This search looks for the biaxial strain in the (001) plane that gives Zr3HfO8 (I-42m) a band gap of 4.319 eV, within 0.010 eV. Each run is a calculation with PBE in VASP. Runs were possible at a fixed set of values, namely -3.6, -2.4, -1.2 and 0 %.

A first run at 0 % returns 4.134 eV.

The first result, from an end of the range, was too low. All remaining settings lie on one side of it. The next choice is -1.2 %. That run returns 4.236 eV.

The last two runs define a straight line. It hits the target at roughly -2.2 %. At -2.4 %, the nearest setting, the value is 4.325 eV.

That does it. The run at -2.4 % gives 4.325 eV, and the target is reached after three runs.